There are 16 crystals that contain manganese to choose from, and the aim is a formation energy of -0.513 eV/atom, within 0.080 eV/atom. Each candidate's formation energy is computed separately at the PBE level in GPAW. For each candidate, the mean atomic mass is available beforehand, as shown below.

| candidate | structure | mean atomic mass (u) |
|---|---|---|
| Ba3Mn4PbO12 | P-3m1 | 51.55 |
| SrMn2O3 | Cmmm | 40.92 |
| MnCuTe2 | P-3m1 | 93.42 |
| ScMnIn2Ni4 | R-3m | 70.54 |
| MnFeCo2Ni4 | Pmm2 | 57.93 |
| Ti2MnZnO6 | R3 | 31.20 |
| Mn2BiSb | P-6m2 | 110.15 |
| MnFeCo2 | Cmm2 | 57.16 |
| MnFe3Pt4 | I4/mmm | 125.35 |
| MnCu2SnO4 | I-42m | 45.59 |
| Mn2TeSe | P4/mmm | 79.11 |
| MnFeNiPdPt4 | Amm2 | 132.03 |
| NbMnP2 | P-3m1 | 52.45 |
| MnCoPdPt | Pmm2 | 103.84 |
| MnZnTeO | P3m1 | 65.98 |
| MnPtSb | half-Heusler | 123.93 |

The choice is guided by earlier results for crystals that contain manganese, in which the formation energy is mostly higher where the mean atomic mass is higher.

We begin with NbMnP2, which gives -0.746 eV/atom. The value lies below the target, and MnZnTeO, whose mean atomic mass of 65.98 u is higher, is tried next. The result is -0.560 eV/atom. The target of -0.513 eV/atom is matched to within the tolerance, and the search among the crystals stops here.